Calculations with r2SCAN in the unnamed plane-wave code are used to locate the strain along [1-100] under uniaxial stress at which the Drude plasma energy of Ti (P6/mmm) equals 2.81 eV to within 0.01 eV. Runs are available only at -1, -0.5, 0, +0.5 and +1 %.

The first run, at 0 %, gives 2.73 eV.
This is too low, and one run does not show which way to go, so a second run is made at +1 %. It gives 2.62 eV.
A straight line through the last two runs reaches the target at about -0.73 %. The nearest available setting, -0.5 %, gives 2.75 eV.
A linear estimate from the last two runs puts the target near -1.19 %. The closest setting available is -1 %, and it yields 2.81 eV.
This meets the target of 2.81 eV within the allowed deviation. No further runs are needed.